Calculations with PET-OMAD-S, performed with UPET 0.3.1, are used to establish at which pressure the density of LaScO3 (P-6m2) comes to 4.16 g/cm³ within 0.01 g/cm³. The settings open to calculation are restricted to 0, 1.5, 3 and 6 GPa.

The starting point is 0 GPa, for which 4.13 g/cm³ is found. Because the current result is too low and pressure raises the density, the search proceeds to 1.5 GPa. The value found there is 4.18 g/cm³. Neither 0 GPa nor 1.5 GPa gives a result within the tolerance, even though these two neighbouring settings bracket the target of 4.16 g/cm³. The closer of the two is 1.5 GPa, with 4.18 g/cm³. By linear interpolation, the target would be met at about 0.9 GPa.